Candidates for a given elastic constant C13 among crystals of space group P3m1

It is to be found which of 10 crystals of space group P3m1 reaches an elastic constant C13 of 62.4 GPa to within 3.0 GPa. For this, PET-MAD-S 1.6 calculations in UPET 0.3.1 are run on one candidate at a time.

Earlier calculations provide the mean nearest-neighbour distance of every candidate, as shown below.

<table>
<tr><th>candidate</th><th>mean nearest-neighbour distance (Å)</th></tr>
<tr><td>Zn6TeSe2S3</td><td>2.3896</td></tr>
<tr><td>In3SbAsN</td><td>2.4511</td></tr>
<tr><td>Al3AsPN</td><td>2.1482</td></tr>
<tr><td>Ga3InSb2As2</td><td>2.5624</td></tr>
<tr><td>HfNbCN</td><td>2.2409</td></tr>
<tr><td>ZnBe3Hg2Te6</td><td>2.5430</td></tr>
<tr><td>MgCu7Se2S6</td><td>2.2655</td></tr>
<tr><td>AlGa2InSb4</td><td>2.6836</td></tr>
<tr><td>GaAlN2</td><td>1.9063</td></tr>
<tr><td>Ga2BP3</td><td>2.1582</td></tr>
</table>

For crystals of space group P3m1, it is known from earlier results that a larger mean nearest-neighbour distance mostly goes with a lower elastic constant C13. Candidates are chosen with this in mind.

A first calculation was made for In3SbAsN, giving 42.7 GPa. The value is too low. The search moves to a smaller mean nearest-neighbour distance. For MgCu7Se2S6, with 2.2655 Å, the result is 64.0 GPa. With this result, the crystal sought is identified, and the search is stopped.